**Finding the strain along [1-100] under uniaxial stress that gives AlBP2 (P3m1) the transverse strain we want**

We want the strain along [1-100] under uniaxial stress at which the transverse strain of AlBP2 (P3m1) reaches -0.25 %, within 0.05 %, and we find it with PBE calculations in VASP 6.6.1. The runs are limited to -3, -1.5, +1.5 and +3 %, and nothing in between.

Running first at -1.5 %, we get 0.25 %. Right now we are too high. Here the physics helps: a crystal that is stretched in one direction usually shrinks across it. That points us to +3 %, which gives -0.47 %. The linear estimate from the last two runs puts the target at about +1.6 %. So we go to +1.5 %, the nearest setting we have, which gives -0.24 %. That is within the tolerance, so we stop here after three runs.